Using the unnamed code with PBE, we search for the strain along a shortest lattice vector under uniaxial stress at which the work function of TiSnSe3S (single layer) comes to 5.727 eV within 0.010 eV. The calculations are limited to a fixed set of settings, namely -1, 0, +1 and +2 %.

The first run, at -1 %, gives 5.524 eV.
Next came +1 %, which gave 5.668 eV. It was chosen because the first run, made at the outermost setting, had produced a value that was too low, leaving only the settings on one side.
A straight line through the last two runs reaches the target at about +1.8 %. The nearest available setting is +2 %, which gives 5.732 eV.
That is within the tolerance, so the search stops here.